Looking through crystals that contain molybdenum for a target value of mean nearest-neighbour distance

Question: which of 14 crystals that contain molybdenum has a mean nearest-neighbour distance of 2.1931 Å, within 0.0300 Å? The mean nearest-neighbour distance is calculated for one candidate at a time, with r2SCAN in the unnamed plane-wave code. For each candidate the table gives the mean atomic mass, which is known beforehand.

| candidate | structure | mean atomic mass (u) |
|---|---|---|
| MoPb2O5 | C2/m | 73.79 |
| TiMo | Cmmm | 71.91 |
| WMoSi3Ge | P4mm | 72.78 |
| TiVIrMo | F-43m | 96.74 |
| Nb4WMo5 | P4/mmm | 103.52 |
| ZrNbMo2N4 | P2/m | 54.01 |
| Li2CuWMoO8 | P1 | 37.32 |
| Ba2Sr2RuMoO8 | Amm2 | 55.35 |
| V2MoO8 | Cmm2 | 29.62 |
| TaIr2Mo5 | P-4m2 | 130.64 |
| Al2PtMo | P4/mmm | 86.25 |
| V3MoO8 | Cm | 31.40 |
| TaWMo2N4 | Amm2 | 76.59 |
| CuRuMo2 | P4mm | 89.13 |

For crystals that contain molybdenum, earlier results link a higher mean atomic mass with a larger mean nearest-neighbour distance in most cases. Candidates are picked with this in mind.

Beginning with TiMo gives 2.6599 Å. Since the value is too high, a crystal with a lower mean atomic mass is chosen next. This is V3MoO8, with 31.40 u, and it gives 1.8292 Å. The last two results, joined by a straight line, point to a mean atomic mass of about 49.15 u. Taking ZrNbMo2N4, at 54.01 u, gives 2.1980 Å. This is the crystal that was looked for, so the search stops here.